Fe3NiN (Pm-3m): pressure required for a given maximum atomic spin moment

This search determined the pressure at which the maximum atomic spin moment of Fe3NiN (Pm-3m) equalled 2.18 μB within 0.02 μB, using PBEsol in VASP. At no setting other than 0, 1.5, 3, 4.5 and 6 GPa was a run possible.

The search began at 0 GPa, where the calculation gave 2.25 μB. The value from the first run was too high, and that run had already used a setting at the limit of the range. This left settings on one side only. The run with 1.5 GPa gave 2.19 μB. This was within the tolerance, and the search ended.